At which biaxial strain in the (010) plane does the mean nearest-neighbour distance of FeAs (Pnma) come to 2.321 Å, within 0.003 Å? We determine this with PBE in VASP. The available settings are -2.4, -1.2, 0, +1.2 and +2.4 %, and no others.

At 0 %, the first run yields 2.336 Å. So far the result is too high, and stretching a crystal usually moves its atoms apart. The search therefore continues with -2.4 % and obtains 2.308 Å. From a linear estimate through the last two runs, the target lies at about -1.3 %. The closest setting we can use is -1.2 %, which gives 2.322 Å. With this value inside the tolerance, no further run is needed.

For reference, the table below collects every run from the preceding paragraphs in chronological order.

\begin{tabular}{lr}
\hline
strain (\%) & mean nearest-neighbour distance (Å) \\
\hline
0 & 2.336 \\
-2.4 & 2.308 \\
-1.2 & 2.322 \\
\hline
\end{tabular}